Which of 9 films with (110) faces has an ionisation energy of 3.61 eV, within 0.10 eV? The ionisation energy is calculated for one candidate at a time with PBE in Quantum ESPRESSO 7.5. The following table gives the mean nearest-neighbour distance of the candidates, as obtained in earlier calculations.

| candidate | crystal structure | film | mean nearest-neighbour distance (Å) |
|---|---|---|---|
| YN(110) | rock salt | 3.5 Å | 2.1604 |
| Si4SO7(110) | – | 12 Å, S at the surface | 1.6504 |
| Cd5Te3Se2(110) | – | 12 Å, Se at the surface | 2.7441 |
| RbAu(110) | CsCl type | 14.8 Å | 3.5879 |
| PbSe(110) | rock salt | 8.8 Å | 2.8796 |
| SiGeO4(110) | C222_1 | 15.2 Å | 1.6532 |
| SiS2(110) | I-42d | 8.0 Å | 2.0796 |
| SnS(110) | Pnma | 3.8 Å | 2.5922 |
| ZrGeTe4(110) | Cmc2_1 | 11.5 Å | 2.7514 |

The choice of candidates is guided by earlier results for films with (110) faces: there, a larger mean nearest-neighbour distance mostly comes with a lower ionisation energy. The first candidate is SnS(110), with a calculated ionisation energy of 5.25 eV. To bring the value down, the next candidate should have a larger mean nearest-neighbour distance. The choice is RbAu(110), at 3.5879 Å, which gives 3.55 eV. This crystal is the one that was looked for, so the search ends here.